Selection of a crystal with a required Young's modulus from crystals that contain tin

Which of 9 crystals that contain tin has a Young's modulus of 67.99 GPa, to within 2.00 GPa? Candidates are calculated one after another with PET-OMAD-S in UPET 0.3.1.

Previous calculations give the following values of the mean nearest-neighbour distance for the candidates.

| candidate | mean nearest-neighbour distance (Å) |
|---|---|
| RbSnI3 (cubic perovskite) | 3.308 |
| Mg8SiSn3 (Pm-3m) | 2.824 |
| Pd8Ge4Sn3Pb (Cm) | 2.566 |
| CdSnTeSe (P4/mmm) | 2.918 |
| GeSnSeS3 (C2/m) | 2.475 |
| Na2AuSn (F-43m) | 3.001 |
| YAu2Sn (Heusler) | 2.999 |
| Si4Ge2SnC3 (P3m1) | 2.009 |
| Sn4TeSe2S (C2/m) | 2.955 |

Previous results for crystals that contain tin suggest that the Young's modulus is mostly lower when the mean nearest-neighbour distance is larger, and the candidates are chosen accordingly.

The search begins with Na2AuSn, for which the calculated Young's modulus is 43.55 GPa.

Too low. The search turns to Mg8SiSn3, whose mean nearest-neighbour distance of 2.824 Å is smaller, and finds 65.06 GPa.

With the value too low, Pd8Ge4Sn3Pb is chosen next for its smaller mean nearest-neighbour distance of 2.566 Å. The calculation returns 102.18 GPa.

The search ends here without a match. Judging by the results obtained so far and by the rule that guided the search, the crystal sought should have a mean nearest-neighbour distance between 2.566 Å and 2.824 Å, yet none of the candidates not yet computed falls within that interval. The closest value found was that of Mg8SiSn3, at 65.06 GPa.